## Finding the strain along [100] under uniaxial stress that gives SrFePt (Imma) the wanted density of states near the Fermi level

Problem: at which strain along [100] under uniaxial stress does the density of states near the Fermi level of SrFePt (Imma) reach 0.830 states/eV per atom, to within 0.005 states/eV per atom? We answer this with PBEsol calculations in VASP 6.6.1. Keep in mind that calculations are available only at -2.4, -1.2, 0, +1.2 and +2.4 %, so the answer has to be one of these settings.

The first run, at 0 %, gives 0.784 states/eV per atom. Too low. To learn which direction helps, we make a second run at +1.2 % and obtain 0.808 states/eV per atom. Drawing a straight line through the last two results, we expect the target at about +2.3 %. The nearest setting we can use is +2.4 %, and it gives 0.830 states/eV per atom. That is within the tolerance, which ends the search after three runs.